### Biaxial strain in the (001) plane and the density of SiGe9 (I-4m2)

The target was a density of 4.81 g/cm³, within 0.01 g/cm³, for SiGe9 (I-4m2), to be reached by choosing the biaxial strain in the (001) plane. The calculations were done with PET-OMat-S in UPET 0.3.1. The calculations could be set up only at the following settings: -2.4, -1.2, 0, +1.2 and +2.4 %.

A first run was made at -1.2 %, giving 4.89 g/cm³. At this point the result was too high. It is known that stretching a crystal usually lowers its density, so the search moved to +1.2 %. This gave 4.74 g/cm³.

A straight line through the last two runs reached the target at about +0.1 %. The nearest available setting was 0 %, which gave 4.81 g/cm³. That value was close enough to 4.81 g/cm³, and the search stopped there, having taken three runs.

All runs described above are listed below in the order in which they were carried out.

| strain (%) | density (g/cm³) |
|---|---|
| -1.2 | 4.89 |
| 1.2 | 4.74 |
| 0 | 4.81 |